The question is which strain along [111] under uniaxial stress brings the minimum direct gap of Na3PS4 (I-43m) to 3.262 eV, with a tolerance of 0.004 eV. It is answered with HSE06@PBE calculations in GPAW 26.7.0. The calculations use geometries relaxed earlier with PBEsol. No runs can be made at settings other than 0, +1.5, +3 and +4.5 %.

The first run, at 0 %, gives 3.342 eV. The first run used the setting at one end of the range. Its value was too high. Only settings on one side are left, so +1.5 % is next. It gives 3.314 eV.

A linear estimate based on the last two runs gives roughly +4.3 %. The next run uses +4.5 %, nearest to that, and yields 3.260 eV. The value falls inside the tolerance, which ends the search.